Which of 12 crystals of two elements has a minimum direct gap of 4.388 eV, to within 0.100 eV? Calculations with G0W0@PBE in ABINIT, one candidate at a time, answer this. Before these calculations, all structures had been relaxed using rev-vdW-DF2.

The following table lists the candidates together with their mean atomic mass, known beforehand.

```json
[
  {"candidate": "SiC (zinc blende)", "mean atomic mass (u)": 20.0},
  {"candidate": "BN (zinc blende)", "mean atomic mass (u)": 12.4},
  {"candidate": "HgCl2 (P4_2/nmc)", "mean atomic mass (u)": 90.5},
  {"candidate": "ZrI4 (P-43m)", "mean atomic mass (u)": 119.8},
  {"candidate": "GaN (zinc blende)", "mean atomic mass (u)": 41.9},
  {"candidate": "BN (NiAs type)", "mean atomic mass (u)": 12.4},
  {"candidate": "BN (P-6m2)", "mean atomic mass (u)": 12.4},
  {"candidate": "ZrS2 (CdI2 type)", "mean atomic mass (u)": 51.8},
  {"candidate": "ZrSe2 (CdI2 type)", "mean atomic mass (u)": 83.1},
  {"candidate": "PbCl2 (P6_3mc)", "mean atomic mass (u)": 92.7},
  {"candidate": "PbI2 (P6_3mc)", "mean atomic mass (u)": 153.7},
  {"candidate": "PbBr2 (Cmce)", "mean atomic mass (u)": 122.3}
]
```

Previous results for crystals of two elements point to a trend: a higher mean atomic mass mostly comes with a smaller minimum direct gap. The search follows this trend.

We start with PbCl2, which gives 4.720 eV.

Too high, then, so we look for a higher mean atomic mass and pick PbBr2 (122.3 u). The result is 3.737 eV.

Since the value is too low, a crystal with a lower mean atomic mass comes next. That is ZrI4, at 119.8 u, and it yields 4.450 eV.

The target is reached with ZrI4, at 4.450 eV. The search took three runs.